I wanted to find the biaxial strain in the (010) plane at which AlGaInN3 (Cmc2_1) had a volume per atom of 12.45 Å³, to within 0.01 Å³, and ran PBEsol calculations in VASP to find it. The calculations could only be run at 0, +0.5, +1 and +1.5 %.

The starting point was 0 %, and the run there gave 12.30 Å³. With the result too low, I used the fact that stretching a crystal usually gives it more volume to pick the side of the next step. +1 % gave 12.45 Å³. That was within the tolerance of the target, so the search stopped there.